I need the pressure at which GeC (wurtzite) has a lattice parameter c of 5.2258 Å, with a tolerance of 0.0020 Å. To find it I ran PET-OMAD-S+D3(BJ) calculations in UPET 0.3.1 at several settings. I can run the calculation at 0, 1.5, 3 and 4.5 GPa and at no other setting.

Starting point: 0 GPa, with a result of 5.2675 Å. Status: the value is too high. From physics, pressure usually shortens the lattice parameters. I therefore ran 1.5 GPa next, which returned 5.2534 Å. A linear estimate from the last two points puts the target near 4.4 GPa. I ran the closest setting, 4.5 GPa, and got 5.2266 Å. That meets the target within tolerance. I ended the search after three runs.